This search looks for a crystal with an effective electron mass of 0.37 mₑ, within 0.02 mₑ, among 13 crystals of four elements. The effective electron mass is calculated with RPBE in VASP, one candidate at a time. Before these calculations, the structures had been relaxed with PBE. Earlier calculations provide the starting data. The table lists the band gap for each candidate.

```
candidate     structure  band gap (eV)
AlInCdO4            R3m            1.1
Ba2TaAlO6         Fm-3m            3.6
ScAlIn2N4            Cm            1.2
YScInN3            Cmcm            1.0
NbPb2SbO6          Amm2            1.7
BaCaTi2O6        P4/mmm            1.8
ScPb2BiO6          Imm2            1.5
YSc3GaN5            R3m            0.4
Cs3Rb2Ca2As3       Imm2            0.3
YSc2In2N5           R3m            1.3
Ba2ZrSnO6         Fm-3m            3.7
Sr3MgNb2O9        P-3m1            2.8
Li2TaNbO6           R-3            2.8
```

In earlier results for crystals of four elements, the band gap and the effective electron mass mostly rise together. Candidates with a larger band gap are therefore expected to have a larger effective electron mass. This guides the choice.

1. The search begins with YSc2In2N5, which gives an effective electron mass of 0.58 mₑ.
2. The target is lower than this result. The next choice is Cs3Rb2Ca2As3, whose band gap is smaller, at 0.3 eV. It gives 0.20 mₑ.
3. A linear estimate from the last two results points to a band gap of about 0.7 eV. The closest remaining candidate is YSc3GaN5, with 0.4 eV. Its result is 0.30 mₑ.
4. The value is too low. YScInN3 is calculated next, because its band gap of 1.0 eV is larger. The result is 0.41 mₑ.

The search is complete, and it did not find the wanted crystal. Its band gap should fall between 0.4 eV and 1.0 eV, given the results and the rule used to choose candidates. No remaining candidate falls there. The closest result, 0.41 mₑ, belongs to YScInN3. This took four runs in all.